A search among crystals that contain scandium for a given elastic constant C13

The question here is which of 13 crystals that contain scandium has an elastic constant C13 of 78.1 GPa, within 2.0 GPa, where the elastic constant C13 is calculated with PET-OMat-S in UPET 0.3.1 one candidate at a time.

From previous calculations we already know the mean nearest-neighbour distance of each candidate. These values are listed here.

\begin{tabular}{lr}
\hline
candidate & mean nearest-neighbour distance (Å) \\
\hline
Sc2Ga2InN5 (R3m) & 2.213 \\
Sc2AlN3 (P-3m1) & 2.173 \\
Sc2Te2Se (P-6m2) & 2.805 \\
YSc3AlN5 (R3m) & 2.241 \\
NaScInHg (P4/nmm) & 3.078 \\
ScGa3C3 (P6\_3/mmc) & 2.103 \\
Sc4InN5 (I4/mmm) & 2.242 \\
ScCrInC (P-6m2) & 2.336 \\
Sc5VN6 (P-3m1) & 2.212 \\
Sc3HfCu8 (R3m) & 2.639 \\
ScZrMnCo (P4mm) & 2.734 \\
ScTaPd2Pb2 (R3m) & 2.734 \\
Ba2ScNbO6 (P4/mmm) & 2.201 \\
\hline
\end{tabular}

Earlier results for crystals that contain scandium show that those with a larger mean nearest-neighbour distance mostly have a lower elastic constant C13, and this guides which candidate to try next.

The search begins with Sc5VN6, at 88.6 GPa. That is too high, so a crystal with a larger mean nearest-neighbour distance is next: Sc4InN5, whose mean nearest-neighbour distance is 2.242 Å. It gives 110.8 GPa. With Sc4InN5 the value moved the wrong way, so factors other than the mean nearest-neighbour distance must play a part. The search goes on. Because the result is too high, we choose Sc3HfCu8 next, whose mean nearest-neighbour distance of 2.639 Å is larger. Its value is 76.8 GPa. This crystal meets the tolerance, and the search closes after three runs.